### Tuning the minimum direct gap of BiTeCl (P6_3mc) through the biaxial strain in the (0001) plane

The question is at which biaxial strain in the (0001) plane the minimum direct gap of BiTeCl (P6_3mc) reaches 1.13 eV, to within 0.02 eV. Calculations with CP2K 2026.2 at the revPBE+D3(BJ) level are used to answer it. Calculations are, however, available only at -1, 0, +1 and +2 %, so the answer must be drawn from these settings alone.

At 0 %, the calculation yields 1.18 eV. The result lies above the target, but one run cannot indicate the direction to move. A second run at -1 % gives 1.27 eV. A linear estimate from the last two points places the target near +0.6 %, so the next run is at +1 %, the closest setting available. It gives 1.10 eV. The search ends without success. Settings 0 % and +1 % are adjacent and bracket the target of 1.13 eV, yet both results fall outside the tolerance. Of these, +1 % comes closest, giving 1.10 eV, and a straight line between the two results would meet the target at roughly +0.6 %.